The target is a mean nearest-neighbour distance of 3.0517 Å ± 0.0010 Å for LaTeCl (P4/nmm). The strain along [110] under uniaxial stress is varied, and each setting is evaluated with PBEsol in VASP 6.6.1. Of all conceivable settings, runs are possible only at -3.6, -2.4, -1.2 and 0 %.

An initial calculation at 0 % resulted in 3.0737 Å. As the result is too high and stretching a crystal usually moves its atoms apart, the search was moved accordingly. With -2.4 %, 3.0652 Å was obtained.

This moved towards the target without reaching it. Continuing in the same direction, -3.6 % gave 3.0513 Å. The target of 3.0517 Å is thereby met within the tolerance, and the search was stopped. An exact value of 3.0517 Å would be expected at approximately -3.57 %, by interpolation between the runs.